Among 8 crystals with the rock-salt structure that contain boron, we look for one whose lattice parameter a comes to 4.5773 Å, allowing 0.0200 Å either way. We calculate the lattice parameter a with PET-OMAD-S in UPET, one crystal at a time. To guide the search, we can use the mean atomic mass, which is known for all candidates. Here it is:

| candidate | mean atomic mass (u) |
|---|---|
| BP | 20.89 |
| BAs | 42.87 |
| BN | 12.41 |
| HfB | 94.65 |
| TiB | 29.34 |
| ZrB | 51.02 |
| VB | 30.88 |
| TaB | 95.88 |

Earlier calculations on crystals with the rock-salt structure that contain boron show a trend that guides our choice: crystals of this kind with a higher mean atomic mass mostly have a larger lattice parameter a. First we take BN, for which the lattice parameter a is 3.4826 Å. Since the value is too low, a crystal with a higher mean atomic mass is chosen next. This is TaB, with 95.88 u, and it gives 4.5688 Å. We can stop here: this crystal meets the target of 4.5773 Å.